**How to find the strain along [100] under uniaxial stress that gives YScIn2N4 (Pmm2) a wanted band gap**

Our question is simple to state: what strain along [100] under uniaxial stress brings the band gap of YScIn2N4 (Pmm2) to 1.268 eV, to within 0.006 eV? Calculations with PBE in FLEUR MaX-R8.1 will tell us. Runs are available at -0.8, 0, +0.8 and +1.6 % and at no other settings.

We start at 0 % and get 1.302 eV. Since the value is too high and one run gives no direction, we probe at +1.6 %. This gives 1.221 eV.

The straight line through our last two points crosses the target near +0.67 %. Running at +0.8 %, the closest setting, gives 1.264 eV. That is within the tolerance, and no further runs are needed.